Biaxial strain in the (11-20) plane and the volume per atom of Si3Ge (P-6m2)

Search log for Si3Ge (P-6m2): which biaxial strain in the (11-20) plane gives a volume per atom of 21.1 Å³, with a tolerance of 0.1 Å³? Each point is a Tersoff calculation in LAMMPS 22 Jul 2025. We can run at -0.75, 0, +0.75 and +1.5 %, with nothing in between.

A first run is made at 0 % and gives 20.6 Å³. With the value too low and the fact that stretching a crystal usually gives it more volume, +0.75 % is the next setting to run. It yields 20.9 Å³. Drawing a straight line through the two latest results puts the target at about +1.25 %, so +1.5 % is used as the nearest available setting. Result: 21.1 Å³. This meets the tolerance. Search finished.

Below is the full list of runs, kept in the order in which they were done.

\begin{tabular}{lr}
\hline
strain (\%) & volume per atom (Å³) \\
\hline
0 & 20.6 \\
0.75 & 20.9 \\
1.5 & 21.1 \\
\hline
\end{tabular}